## Finding the strain along [0001] under uniaxial stress that gives TiCrSiC (R3m) a chosen mean nearest-neighbour distance

The question here is at which strain along [0001] under uniaxial stress the mean nearest-neighbour distance of TiCrSiC (R3m) reaches 2.1397 Å, to within 0.0005 Å. We answer it with r2SCAN calculations in GPAW 26.7.0. The calculations can only be run at the following settings: -4.5, -3, -1.5 and 0 %.

We begin at 0 % and obtain 2.1468 Å. The result so far is too high. Since stretching a crystal usually moves its atoms apart, the next setting should lie on the side that corrects this, so we ran -3 %, which gave 2.1395 Å. That is close enough to the target of 2.1397 Å, and no further runs were needed. In total the search took two runs.